For BaPt5 (P6/mmm), I want to know at which biaxial strain in the (0001) plane the in-plane stress equals 1.00 GPa to within 0.30 GPa. I run SevenNet with SevenNet-0 at a series of settings to find out. I can only run calculations at the following settings: -1.5, -0.75, +0.75 and +1.5 %.

My first calculation was at -1.5 %. The result is -2.83 GPa. The value so far was too low. Since more stretching needs more tensile stress, I moved to -0.75 %, on the side this points to, and obtained -1.35 GPa. A straight line through the last two runs reaches the target at about +0.44 %. The nearest available setting is +0.75 %, which gives 1.21 GPa. That is close enough to the target of 1.00 GPa, and the search ends here.